Calculations with HSE06 in the unnamed plane-wave code determine the minimum direct gap of 15 crystals that contain indium, one at a time, until one comes to 1.2 eV, within 0.1 eV. Before these calculations, all structures had been relaxed with r2SCAN.

Below, each candidate is listed with its known mean atomic mass.

| candidate | structure | mean atomic mass (u) |
|---|---|---|
| InPSe2S2 | C2 | 61.3 |
| GaIn6P7 | R3m | 69.7 |
| ZnIn2F4 | I4/mmm | 53.0 |
| Sc3InN4 | C2/m | 38.2 |
| Y2InCu3O6 | C2/m | 48.3 |
| ScAl2InO6 | Cm | 31.0 |
| Al3In2As2P3 | R3m | 55.3 |
| AlGa3InP5 | R3m | 50.6 |
| Ga2In3As5 | Imm2 | 85.9 |
| Ga4In3Sb7 | R3m | 105.4 |
| YSc2In2N5 | Imm2 | 47.8 |
| In4CdSb4S | R3m | 109.1 |
| GaInAs2 | R3m | 83.6 |
| Ga2In3As3P2 | R3m | 77.1 |
| Ga2In3N5 | Imm2 | 55.4 |

Earlier results for crystals that contain indium show that those with a higher mean atomic mass mostly have a smaller minimum direct gap. This trend guided the choice of candidates.

First, InPSe2S2 is calculated: 3.1 eV.

With the value too high, the next candidate is Ga2In3As5, with a higher mean atomic mass (85.9 u). It yields 0.6 eV.

The last two results, joined by a straight line, point to a mean atomic mass of about 80.0 u. Ga2In3As3P2, at 77.1 u, is the closest left and gives 0.7 eV.

With the value too low, the next candidate is GaIn6P7, with a lower mean atomic mass (69.7 u). It yields 1.3 eV.

The crystal matches the target of 1.2 eV. The search ends after four runs.